### Determination of the biaxial strain in the (100) plane at which AlCu3Ag4 (Pmm2) attains a specified density

For AlCu3Ag4 (Pmm2), the biaxial strain in the (100) plane is to be found at which the density equals 9.004 g/cm³ within 0.010 g/cm³. Runs are made with PBEsol in VASP. No settings other than 0, +1, +2 and +3 % are available for runs.

At 0 %, a value of 9.278 g/cm³ is obtained. Because stretching a crystal usually lowers its density, a value that is too high indicates on which side the search should continue. Accordingly, +2 % is tried next, and 9.099 g/cm³ is obtained. A straight line through the last two runs reaches the target at about +3.1 %. The nearest available setting, +3 %, gives 9.003 g/cm³. With this result inside the tolerance, the search is complete after three runs.